Setting the band gap of MgZn2Te3 (P-4m2) by means of the shear strain between [100] and [001]

I searched for the shear strain between [100] and [001] at which the calculated band gap of MgZn2Te3 (P-4m2) equals 1.26 eV within 0.01 eV. All runs used PBEsol in VASP. Only a fixed set of settings could be run, namely 0, +2.25, +4.5 and +6.75 %.

I began at +2.25 %, which gave 1.42 eV. Too high a value and no indication of direction led to a second run, at +4.5 %, which yielded 1.34 eV.

From a straight line through the previous two runs, I estimated about +6.8 %. The nearest setting available was +6.75 %, where the value came out as 1.26 eV. This is within the tolerance, so the search ended there after three runs.

The runs described above are listed below in the order in which I carried them out.

```
strain (%)  band gap (eV)
2.25                 1.42
4.5                  1.34
6.75                 1.26
```